At which uniaxial strain along x does the energy above the undeformed crystal of WC (P-6m2) come to 19 meV/atom, within 1 meV/atom? Calculations with r2SCAN in the unnamed plane-wave code answer this. Runs are possible at +0.5, +1, +1.5, +2, +2.5 and +3 % only.

The first run, at +1 %, gives 2 meV/atom. The current value is too low. It is known that the energy rises as the crystal is deformed further. This points the search to +1.5 %, and the run there gives 5 meV/atom. The value moved toward the target without reaching it. A run further on, at +2 %, gives 9 meV/atom. Continuing the same way, the search tries +3 %, which yields 20 meV/atom. With this result inside the tolerance, the search concludes after four runs.